# Finding the strain along [110] under uniaxial stress that gives Al2SbAs (P4/mmm) a desired density

At which strain along [110] under uniaxial stress does the density of Al2SbAs (P4/mmm) come to 4.909 g/cm³, within 0.006 g/cm³? We settle this by calculations with PET-OMat-S in UPET. Calculations are available only at the following settings: -1.2, 0, +1.2 and +2.4 %.

At 0 %, the first run gives 4.870 g/cm³. The value so far is too low. Since stretching a crystal usually lowers its density, the next setting to try is -1.2 %, which gives 4.910 g/cm³. This is close enough to 4.909 g/cm³ to end the search, which took two runs in total.